# Finding a suitable lattice thermal conductivity at 300 K among crystals that contain oxygen

This page records a search among 13 crystals that contain oxygen for a lattice thermal conductivity at 300 K of 3.7 W/(m K) (tolerance 0.5 W/(m K)). Each candidate was calculated individually with PET-OMAD-S as implemented in UPET 0.3.1. Earlier calculations provide the Debye temperature for every candidate, as given in the following table.

| candidate | elastic Debye temperature (K) |
|---|---|
| NaTlO2 (R-3m) | 308.32 |
| Sr6ZrO8 (Fm-3m) | 432.92 |
| LiAlO2 (R-3m) | 876.74 |
| ZnCO3 (R-3c) | 569.92 |
| SiO2 (P3_221) | 550.37 |
| LuPO4 (I4_1/amd) | 477.94 |
| Ga2O3 (C2/m) | 533.94 |
| Mg3ZnSi2O8 (R-3m) | 763.69 |
| LuTaO4 (C2/c) | 371.86 |
| Zn2GaIn3O8 (R-3m) | 448.91 |
| RbTlO2 (R-3m) | 249.03 |
| Sr6TiO8 (Fm-3m) | 478.98 |
| MgCO3 (R-3c) | 769.33 |

The selection is guided by earlier results for crystals that contain oxygen: in these, a higher Debye temperature mostly goes with a higher lattice thermal conductivity at 300 K.

Starting with Ga2O3, the result is 14.9 W/(m K). The value lies above the target. NaTlO2, whose Debye temperature is lower at 308.32 K, is therefore calculated next and gives 4.7 W/(m K). Linear estimate from the last two points: target at a Debye temperature of about 286.20 K. Closest remaining candidate: RbTlO2, at 249.03 K. Result: 3.7 W/(m K). Since the value is within the tolerance, this crystal is identified as the one sought, and no further candidates need to be examined.